### Tuning the mean nearest-neighbour distance of Co2Pt2Si3Ge (Pm) by shear strain between [001] and [010]

Using UPET 0.3.1 with PET-OMAD-S, we change the shear strain between [001] and [010] for Co2Pt2Si3Ge (Pm) until its mean nearest-neighbour distance lies within 0.0004 Å of 2.3119 Å. Calculations are limited to the settings 0, +1.8, +3.6 and +5.4 %.

The run at 0 % comes first and returns 2.3204 Å. The first run used an end setting of the range and its result was too high, so only settings on one side remain. The next is +3.6 %, which gives 2.3146 Å.

A linear estimate based on the last two runs gives about +5.3 %. The closest setting available is +5.4 %, with 2.3120 Å. That meets the target 2.3119 Å within the tolerance. Search complete after three runs.